The aim is to find, among 10 crystals that contain antimony, a crystal whose maximum zone-centre phonon frequency without LO shift is 211 cm⁻¹, to within 8 cm⁻¹. Candidates are calculated one after the other using r2SCAN in the unnamed code.

The table below lists the mean nearest-neighbour distance of each candidate, taken from earlier calculations.

| candidate | mean nearest-neighbour distance (Å) |
|---|---|
| MgSb2O6 (C2/m) | 1.933 |
| BaCd2Sb2 (P-3m1) | 3.031 |
| AlGaSbP (P3m1) | 2.446 |
| Zr3Ni3Sb4 (I-43d) | 2.608 |
| In6SbAs4P (P3m1) | 2.644 |
| Ga5InSb6 (P3m1) | 2.674 |
| In6SbAs3P2 (P3m1) | 2.622 |
| Al2Ga4Sb3As3 (P3m1) | 2.517 |
| Li2MgSb (P4/mmm) | 2.999 |
| ZnCdSb4 (F222) | 2.778 |

For crystals that contain antimony, earlier results point to a simple pattern: the mean nearest-neighbour distance and the maximum zone-centre phonon frequency without LO shift tend to move in opposite directions. A larger mean nearest-neighbour distance mostly means a lower maximum zone-centre phonon frequency without LO shift, and the choice follows from that. First up is MgSb2O6, with a result of 811 cm⁻¹. That is too high, so the next candidate has a larger mean nearest-neighbour distance: Li2MgSb, with 2.999 Å. It gives 356 cm⁻¹. That is above the target. Next comes BaCd2Sb2, with a larger mean nearest-neighbour distance of 3.031 Å, and it gives 134 cm⁻¹. After three runs, the search ends without a match. The results so far and the rule that guided the search point to a mean nearest-neighbour distance between 2.999 Å and 3.031 Å, but none of the untried candidates falls in that range. The closest result was that of BaCd2Sb2, at 134 cm⁻¹.